Our question: which of 11 crystals of three elements has a mean nearest-neighbour distance of 2.7648 Å, within 0.0300 Å? We calculate the mean nearest-neighbour distance for one candidate at a time, with PBE in GPAW 26.7.0.

Below is the known mean atomic mass of each candidate.

| candidate | structure | mean atomic mass (u) |
|---|---|---|
| YHfNi4 | F-43m | 83.69 |
| CrWB4 | P-6m2 | 46.51 |
| Mn4Bi3As | P-6m2 | 115.20 |
| In2SbAs | P3m1 | 106.58 |
| AlCuRu | half-Heusler | 63.87 |
| HfGeO3 | Amm2 | 59.82 |
| TaAlRu2 | Heusler | 102.52 |
| CaCo2As2 | I4/mmm | 61.56 |
| Ge3SnO8 | Cmmm | 38.72 |
| Mn2ZnTe4 | spinel | 97.95 |
| Cd2TeSe | Amm2 | 107.85 |

We can use a trend seen in crystals of three elements. Those with a higher mean atomic mass mostly have a larger mean nearest-neighbour distance. We start with AlCuRu. The result is 2.5112 Å. Since the value is too low, a crystal with a higher mean atomic mass is chosen next. This is YHfNi4, with 83.69 u, and it gives 2.6298 Å. Fit a straight line to the last two points. The target falls at a mean atomic mass of roughly 106.25 u. We pick In2SbAs (106.58 u), the nearest one left. We get 2.7252 Å. To bring the value up, the next candidate has a higher mean atomic mass: Cd2TeSe (107.85 u). The result is 2.7601 Å. So this is the crystal that matches the target of 2.7648 Å. The search ends.